Which strain along [010] under uniaxial stress gives InAgBi (Imm2) a uniaxial stress of 0.316 GPa, to within 0.060 GPa? PBE+D3(BJ) runs in VASP 6.6.1 settle this. The accessible settings are limited to -2, -1, +1 and +2 %.

First run: -1 %, giving -0.347 GPa. +2 % is chosen next, because the value is too low and more stretching needs more tensile stress. It gives 0.548 GPa. By a straight line through the last two points, the target lies at about +1.2 %. +1 % is nearest and gives 0.275 GPa. The result is close enough to 0.316 GPa, and the search is complete after three runs.